We're looking among 12 crystals that contain tellurium for one with a band gap of 0.85 eV, to within 0.10 eV. We work through them one by one, using HSE06 in the unnamed plane-wave code. The atomic positions and cells were relaxed with r2SCAN first.

We already have the mean atomic mass for every candidate, listed below.

| candidate | structure | mean atomic mass (u) |
|---|---|---|
| GeSnTe2 | R-3m | 111.6 |
| GePb4Te5 | R-3m | 153.9 |
| WTeO6 | R-3 | 50.9 |
| SnPb2TeSe2 | Immm | 136.4 |
| GaIn3Te2S4 | Cm | 79.8 |
| ZnCdTe2 | P3m1 | 108.2 |
| Ga3InTe2S4 | Cm | 70.7 |
| Hg3SnTe2S2 | P4/mmm | 130.0 |
| ZnCd5Te6 | P3m1 | 116.1 |
| Hg4Te2SeS | P4/mmm | 146.1 |
| Cu3SbTe4 | I-42m | 102.8 |
| BaNa2SiTe4 | I-42m | 90.2 |

Looking at earlier results for crystals that contain tellurium, we see that a higher mean atomic mass usually comes with a smaller band gap. That tells us where to look. First up is Hg4Te2SeS: 0.00 eV. Too low. Next is ZnCd5Te6, whose mean atomic mass is lower at 116.1 u, and it gives 1.55 eV. A straight line through the last two results puts the target at a mean atomic mass of about 129.6 u. The closest remaining candidate is Hg3SnTe2S2, at 130.0 u, and it gives 0.00 eV. So here's where we ended up after three runs. Going by the results and the rule we searched with, the crystal we want should have a mean atomic mass between 116.1 u and 130.0 u. None of the candidates we haven't tried falls in that window, though. The closest we got was ZnCd5Te6, at 1.55 eV.